The aim was a density of 7.11 g/cm³ for Zr3Hf3Al6C10 (P3m1), within 0.02 g/cm³, by adjusting the pressure. All runs were PET-OMat-S calculations in UPET 0.3.1. We can run at 0, 2.5, 5 and 10 GPa, but not at anything in between or beyond those.

To begin with I did a run at 0 GPa and got 6.79 g/cm³. So far the value had come out too low. As pressure raises the density, the sensible next step was 5 GPa, and that run gave 6.96 g/cm³. Drawing a straight line through the last two results gives about 9.4 GPa for the target. The closest setting I could use was 10 GPa, and there the result was 7.11 g/cm³. That falls within the tolerance, so no further runs were needed.

In case it's useful, here is the full set of runs, in the order they were done.

| pressure (GPa) | density (g/cm³) |
|---|---|
| 0 | 6.79 |
| 5 | 6.96 |
| 10 | 7.11 |